We look for the share of As replaced by Sb at which Al2AsP (R3m) has a lattice parameter a of 4.050 Å. A deviation of up to 0.008 Å is accepted. The calculations use PBEsol in VASP 6.6.1. The available settings are limited to 0, 25, 50, 75 and 100 %.

A first calculation at 100 % yields 4.106 Å. With the starting setting at the edge of what is available and its result above the target, the search can only proceed in one direction. It moves to 50 %, where the calculation returns 4.025 Å. The last two runs define a straight line. That line meets the target at about 65 %. The next run is at the nearest available setting, 75 %, and gives 4.066 Å. No available setting meets the target. The results for 50 % and 75 % lie on either side of 4.050 Å. Both miss the tolerance. The closest is 75 %, which gives 4.066 Å. Straight-line interpolation puts the target at about 65 %.

The table below gives each run in turn. The sequence matches the order of the work.

```
share replaced (%)  a (Å)
100                 4.106
50                  4.025
75                  4.066
```